# Dependence of the volume per atom of Al3Fe (Cu3Au type) on biaxial strain in the (110) plane

To locate the biaxial strain in the (110) plane that brings the volume per atom of Al3Fe (Cu3Au type) to 12.77 Å³ (tolerance 0.03 Å³), we carried out a series of PET-OMAD-S calculations with UPET. Calculations are available only at the following settings: -3.6, -2.4, -1.2 and 0 %.

We began at 0 %, which yields 13.34 Å³.

Because stretching a crystal usually gives it more volume, a value that is too high indicates on which side the target lies. The next run was therefore made at -2.4 % and yielded 12.95 Å³.

A straight line through the last two runs reaches the target at about -3.5 %. The nearest available setting, -3.6 %, gives 12.79 Å³.

The result is within the tolerance, so no further runs were required.